Strain along the line at right angles to a shortest lattice vector under uniaxial stress needed for a chosen ionisation energy in CrSBr (single layer)

For CrSBr (single layer), we look for the strain along the line at right angles to a shortest lattice vector under uniaxial stress that brings the ionisation energy to 6.546 eV, to within 0.006 eV, using r2SCAN calculations in GPAW. Runs can be done only at -2.4, -1.2, 0 and +1.2 %, and at no other settings.

Run one is at 0 % and comes out at 6.592 eV. Since the result is above the target and one run cannot show the way, the next run is at −1.2 %. It comes out at 6.549 eV. This result is within tolerance, and the search is done.